# Target transverse speed of sound: a search among crystals of three elements

Which of 17 crystals of three elements has a transverse speed of sound of 2.73 km/s, within 0.10 km/s? The transverse speed of sound is calculated for one candidate at a time, with optB88-vdW in SIESTA.

Earlier calculations give the mean nearest-neighbour distance for every candidate. These values are listed here.

```
candidate                  mean nearest-neighbour distance (Å)
Zn3CdO4 (Pm-3m)                                           2.22
ZnNi2Re (Pmmm)                                            2.56
TiZnNi2 (Pmmm)                                            2.54
KPbCl3 (cubic perovskite)                                 3.07
YGaN2 (R-3m)                                              2.29
SrCuO2 (P4/mmm)                                           2.14
Sr2NF (R-3m)                                              2.62
Li2AgI3 (Cmc2_1)                                          2.79
Si2CO6 (C2)                                               1.51
TiMnCo2 (Heusler)                                         2.52
CdPbP2 (I-42d)                                            2.62
GaInSb2 (P-4m2)                                           2.76
Zn4Se3S (Pm-3m)                                           2.67
ZrTiN2 (P4/mmm)                                           2.22
In4Sb3P (P-43m)                                           2.74
ZnSiN2 (R-3m)                                             2.01
Mg3ZnO4 (Pm-3m)                                           2.14
```

The search relies on earlier results for crystals of three elements. In these, the transverse speed of sound is mostly lower where the mean nearest-neighbour distance is larger.

Starting candidate: KPbCl3, with 1.65 km/s.

Too low. So the next pick has a smaller mean nearest-neighbour distance. In4Sb3P, with 2.74 Å, gives 1.95 km/s.

Drawing a straight line through the last two results gives a mean nearest-neighbour distance of about 1.88 Å. ZnSiN2, at 2.01 Å, is the nearest candidate left. Its result is 4.55 km/s.

Linear estimate: mean nearest-neighbour distance about 2.52 Å. Closest left: TiMnCo2, at 2.52 Å. Value: 3.18 km/s.

The two latest results on a straight line point to a mean nearest-neighbour distance near 2.69 Å. Of the remaining crystals, Zn4Se3S is closest, with 2.67 Å. It gives 2.67 km/s.

This is the crystal the search was for. The search ends.